Which of 9 crystals of two elements has a density of 3.29 g/cm³, within 0.30 g/cm³? The density is calculated with HSE06 in VASP 6.6.1, one candidate at a time. For all candidates the mean atomic mass is known in advance:

| candidate | mean atomic mass (u) |
|---|---|
| ZrB (rock salt) | 51.0 |
| AlN (wurtzite) | 20.5 |
| NaH (rock salt) | 12.0 |
| InPd (rock salt) | 110.6 |
| SnSe2 (CdI2 type) | 92.2 |
| RbCl (rock salt) | 60.5 |
| PbS (CsCl type) | 119.6 |
| MgO (WC type) | 20.2 |
| KCl (rock salt) | 37.3 |

The choice is guided by a trend seen in earlier results for crystals of two elements: where the mean atomic mass is higher, the density is mostly higher.

The search begins with ZrB, and the result is 5.79 g/cm³.

Since the value exceeds the target, we turn to a crystal with a lower mean atomic mass, NaH (12.0 u). Its result is 1.43 g/cm³.

A straight line through the last two results puts the target at a mean atomic mass of about 28.6 u. Of the remaining candidates, AlN comes nearest (20.5 u) and gives 3.29 g/cm³.

Its result lies within the tolerance, so this is the crystal that was looked for.